The aim here is to find the biaxial strain in the (100) plane at which AlAgTe2 (I-42d) has a band gap of 1.086 eV, give or take 0.008 eV. Each run uses PBEsol in GPAW with local orbitals. Before these calculations, the crystal structures were relaxed with HSE06. Runs can be done only at -3, -1.5, 0, +1.5 and +3 %, and at no other settings.

First up is +1.5 %, giving 1.040 eV. That is below the target, and a single run does not show which way to move, so a second run is made at 0 %. It gives 1.083 eV. This is close enough to 1.086 eV, and the search ends.